We want the strain along [010] under uniaxial stress at which Th2MnN3 (Immm) has a density of 10.612 g/cm³, to within 0.008 g/cm³. The runs use r2SCAN in the unnamed code. The available settings are 0, +1, +2 and +3 %. There are no runs at any other setting.

The first calculation, at 0 %, yields 10.719 g/cm³.

Current value: too high. The physics says that stretching a crystal usually lowers its density, so the next setting is +1 %, and it yields 10.666 g/cm³.

On a straight line through the last two results, the target sits at about +2.0 %. At +2 %, the nearest setting, we get 10.614 g/cm³.

That meets the target of 10.612 g/cm³ within the tolerance, which ends the search.